## Finding the biaxial strain in the (001) plane at which MgGa2GeN4 (Pmm2) reaches a target minimum optical phonon frequency

The aim is the biaxial strain in the (001) plane at which MgGa2GeN4 (Pmm2) has a minimum optical phonon frequency of 147 cm⁻¹, to within 1 cm⁻¹. Calculations use PBEsol in VASP. Only the settings -2, -1, 0, +1 and +2 % are available for calculation, and no values in between can be run.

The first run, at 0 %, gives 138 cm⁻¹.

The value is too low. One run gives no direction, so the next run is at -1 %, giving 134 cm⁻¹.

By a straight line through the last two runs, the target lies at about +2.2 %. Taking the nearest setting, +2 %, the result is 146 cm⁻¹.

This is within the tolerance. The search is complete after three runs.